## Tuning the volume per atom of Fe2NiSi (F-43m) by pressure

The pressure at which Fe2NiSi (F-43m) has a volume per atom of 10.260 Å³ (tolerance 0.040 Å³) is determined from a series of PBEsol calculations with VASP. Calculations are available only at 0, 5, 10, 15 and 20 GPa.

An initial calculation at 0 GPa gives 10.769 Å³. It is known that pressure lowers the volume per atom. As the value so far is too high, the search continued with 10 GPa. The result was 10.329 Å³. A further step in the same direction, to 15 GPa, gives 10.143 Å³. The target 10.260 Å³ lies between the results for 10 GPa and 15 GPa, which are adjacent settings. Neither is within the tolerance. Of the two, 10 GPa is closer (10.329 Å³). A straight line between them gives about 11.9 GPa for the target.